Crystals of space group P3m1 that contain nitrogen: search for a prescribed minimum direct gap

Calculations with r2SCAN+rVV10 in VASP are carried out on 11 crystals of space group P3m1 that contain nitrogen, one at a time, to find one with a minimum direct gap of 5.69 eV, within 0.20 eV. All calculations were performed on structures that had been relaxed beforehand with r2SCAN. Each candidate is listed below together with its mean atomic mass, which is already known.

\begin{tabular}{lr}
\hline
candidate & mean atomic mass (u) \\
\hline
GaAl3N4 & 25.8 \\
ScAl3N4 & 22.7 \\
CaTiN2 & 29.0 \\
GaIn5N6 & 60.7 \\
Al3Ga5N8 & 33.9 \\
Al5BN6 & 19.1 \\
GaIn3N4 & 58.8 \\
Al3B5N8 & 15.4 \\
AlBN2 & 16.5 \\
GaBN2 & 27.1 \\
TiZnN2 & 35.3 \\
\hline
\end{tabular}

The selection of candidates is guided by earlier results for crystals of space group P3m1 that contain nitrogen, in which a higher mean atomic mass mostly goes with a smaller minimum direct gap.

GaIn3N4 is taken as the first candidate. The calculated minimum direct gap is 0.24 eV. This is too low, so a crystal with a lower mean atomic mass is chosen next: Al3B5N8, with a mean atomic mass of 15.4 u. It gives 5.83 eV. This is the crystal that was sought, and the search concludes here.